For MgSn5O6 (Cm), we search for the pressure that yields a lattice parameter c of 6.892 Å, allowing a deviation of 0.030 Å. Each trial is a calculation with PBE+D3(BJ) in VASP. The calculations, however, can only be carried out at 0, 5, 10 and 20 GPa, and at no other settings.

We begin at 20 GPa, where the calculation yields 6.548 Å. The result up to this point is too low. It is known that pressure usually shortens the lattice parameters, so the setting has to be shifted accordingly, and with 5 GPa the calculation gives 6.900 Å. This meets the target of 6.892 Å within the tolerance, and so the search is finished. An interpolation between the runs places the setting for exactly 6.892 Å at about 5.34 GPa.